PBE calculations in CP2K are used to find the strain along [100] under uniaxial stress at which the Fermi velocity of ScNbNi2 (Pm) equals 1.99 ×10⁵ m/s to within 0.01 ×10⁵ m/s. The crystal structures used here had been relaxed beforehand with PBEsol. Runs are available at -2.4, -1.2, 0, +1.2 and +2.4 % and at no other settings.

The search opens with a run at 0 %, which gives 2.08 ×10⁵ m/s. The value lies above the target. One point does not show the direction of change, so we try +1.2 % next and get 2.03 ×10⁵ m/s.

The linear estimate from the last two runs is about +2.2 %. The nearest setting we can use is +2.4 %, and it gives 1.99 ×10⁵ m/s. With 1.99 ×10⁵ m/s at +2.4 %, the target is met, and the search ends after three runs.